Our aim was to locate the biaxial strain in the (0001) plane at which Si2C3 (R3m) has a minimum direct gap of 1.40 eV, allowing a deviation of 0.01 eV, and we did this through a series of GFN1-xTB calculations in tblite 0.8.0. The structures used here were relaxed beforehand with PBEsol. Only the settings 0, +0.5, +1 and +1.5 % were available for runs, and no values between them have been computed.

At 0 %, the first calculation returned 1.50 eV. After the first run, made at an extreme of the range, came out too high, the direction of the search was fixed, and the following run at +1 % produced 1.31 eV. A linear estimate from the latest two points places the target at roughly +0.53 %, and the run at the nearest setting, +0.5 %, returned 1.40 eV. The run at +0.5 % gave 1.40 eV, which satisfies the target of 1.40 eV. In total the search took three runs.